Adjustment of pressure to reach a set lattice parameter a for MoSeS (R3m)

Calculations with LDA in CP2K 2026.2 were used to find at which pressure the lattice parameter a of MoSeS (R3m) came to 3.1918 Å, within 0.0010 Å. The runs were restricted to the following settings: 0, 1, 2, 3 and 4 GPa.

The search began at 4 GPa, where the calculation gave 3.1708 Å. The result up to this point was too low. Because pressure usually shortens the lattice parameters, the setting was changed to 2 GPa. This gave 3.1849 Å. A linear estimate from the last two runs gave about 1.0 GPa, and the calculation was therefore made at 1 GPa, the nearest setting, yielding 3.1923 Å. This lay within the tolerance, and no further settings were tried.